Adjusting the share of Mg replaced by Ca to reach a set longitudinal speed of sound in Mg2Si (antifluorite)

The aim was to find the share of Mg replaced by Ca for which Mg2Si (antifluorite) has a longitudinal speed of sound of 6.4 km/s, to a tolerance of 0.1 km/s. Calculations were carried out with PBE in VASP. Runs are available at 0, 12.5, 50 and 100 % and at no other settings.

The first run was performed at 100 % and gave 6.0 km/s.

The result at the limiting setting was too low, which left a single direction open for the search. The value obtained with 50 % was 6.4 km/s.

With this value inside the tolerance, the search was concluded.